The task was to find the biaxial strain in the (001) plane at which the mean nearest-neighbour distance of Mg2ScTa (Pmm2) reached 2.9309 Å, within 0.0040 Å. This was answered with calculations using PBEsol in VASP. Runs were limited to -2, -1, 0, +1 and +2 %, and the answer was sought among these settings only.

A first run was made at 0 %. It gave 2.9012 Å. Because stretching a crystal usually moves its atoms apart, a value that was too low pointed towards +2 %. The run at +2 % gave 2.9325 Å. That result was close enough to 2.9309 Å, so the search stopped after two runs.